Crystals that contain gallium screened for a prescribed elastic constant C44

The aim is to identify which of 10 crystals that contain gallium has an elastic constant C44 of 111.2 GPa within 2.0 GPa. Candidates are calculated one after another with SG4 in VASP 6.6.1.

The volume per atom of each candidate, known from earlier calculations, is listed below.

```
candidate    structure  volume per atom (Å³)
Ga3InSb4         P-43m                29.913
Ga2In5As7          R3m                26.559
Al4GaSb2As3      I-4m2                25.025
Ga3CuP2S2        P-4m2                19.102
Ga2In5N7           R3m                14.283
Ga2TeSe2        I4_1md                27.938
MgGa2O4         spinel                10.433
GaHgSbTe           R3m                31.236
Sc2GaAg         P4/mmm                18.995
Zn2GaAgTe4       I-42m                28.769
```

For crystals that contain gallium, it is known from earlier results that a larger volume per atom is mostly accompanied by a lower elastic constant C44. This trend is used to select the next candidate.

The search starts with Ga3InSb4, which gives 30.9 GPa. This result is below the target, so a crystal with a smaller volume per atom is taken next: MgGa2O4, whose volume per atom is 10.433 Å³. It gives 111.5 GPa. With this result inside the tolerance, the crystal is identified as the one sought, after two runs.